**Target phonon-limited electron mobility at 300 K in the strained plane for Ge (diamond): search over biaxial strain in the (001) plane**

The biaxial strain in the (001) plane is sought at which Ge (diamond) has a phonon-limited electron mobility at 300 K in the strained plane of 3238.03 cm²/(V s), to within 10.00 cm²/(V s). The phonon-limited electron mobility at 300 K in the strained plane is calculated with PBEsol using Quantum ESPRESSO. For the mobility, the bands were fitted to HSE06 in VASP, and the electron–phonon couplings come from a GGA in Quantum ESPRESSO. Runs can be performed at -3.6, -2.4, -1.2 and 0 %, and at no other setting.

Starting at 0 %, the calculation returns 3276.81 cm²/(V s).

The first run used the extreme setting at one end of the available range, and its value was already too high. Only settings on one side of it could therefore bring the value down, and the next run used −2.4 %, which gave 1429.23 cm²/(V s).

The target lies between the results at −2.4 % and 0 %, so the next run is at −1.2 %, between the two. It gives 3244.66 cm²/(V s).

This lies within the tolerance of the target value, and the search ends here.